The target is a lattice parameter a of 4.1792 Å for Ba2NbSnO6 (P4/mmm), with a tolerance of 0.0060 Å. The setting varied is the pressure. Each run uses SevenNet-l3i5 in SevenNet 0.13.0. Calculations are available only at 0, 5, 10 and 15 GPa.

Run 1 is at 5 GPa and gives 4.1352 Å. A result that is too low calls for a change of setting. The change is chosen because pressure usually shortens the lattice parameters. 0 GPa is taken next. It yields 4.1818 Å.

The target of 4.1792 Å is reached within the tolerance. The search ends after two runs. The runs interpolate to about 0.28 GPa for a value of exactly 4.1792 Å.